Using Quantum ESPRESSO with PBEsol, runs at several values of the biaxial strain in the (0001) plane are made until the band gap of AlGa2N3 (P3m1) is within 0.02 eV of 2.24 eV. Runs are available only at the following settings: -1, 0, +1 and +2 %.

The first run, at +2 %, gives 2.07 eV. The search started at one end of the range of settings. That first value was too low, so the search has to head the other way. Trying 0 % gives 2.31 eV. A linear estimate from the last two runs points to about +0.6 %. The run is made at +1 %, the nearest available setting, and yields 2.24 eV. That is within the tolerance of the target, so the search ends after three runs in total.